Finding the biaxial strain in the (001) plane that gives ZrTi3Si4 (Pm) a chosen density

This example asks at which biaxial strain in the (001) plane the density of ZrTi3Si4 (Pm) equals 4.75 g/cm³, to within 0.01 g/cm³. We answer it by calculations in VASP with PBE. Calculations are available only at the following settings: -3, -2, -1 and 0 %.

Our starting point is 0 %, which gives 4.60 g/cm³. The value so far is too low. Since stretching a crystal usually lowers its density, the next setting should lie on the side this indicates, so we try −2 %. It gives 4.70 g/cm³.

A linear estimate from the last two runs puts the target at about −3.0 %. The nearest setting we can use is −3 %, and it gives 4.75 g/cm³. That is close enough to 4.75 g/cm³, and the search stops after three runs.